We searched for the pressure at which the minimum direct gap of As2Se3 (C2/m) equals 0.51 eV to within 0.01 eV. All runs used rev-vdW-DF2 as implemented in Quantum ESPRESSO. Calculations are available only at 0, 1.5, 3 and 4.5 GPa.

The initial run at 0 GPa resulted in 0.59 eV. The search began at an extreme setting. That run gave a value above the target. All remaining candidates therefore lie on one side. The next run, at 1.5 GPa, gives 0.55 eV.

A straight line through the last two runs reaches the target at about 3.0 GPa. The nearest available setting is 3 GPa, which gave 0.51 eV. This meets the tolerance. In total, the search required three runs.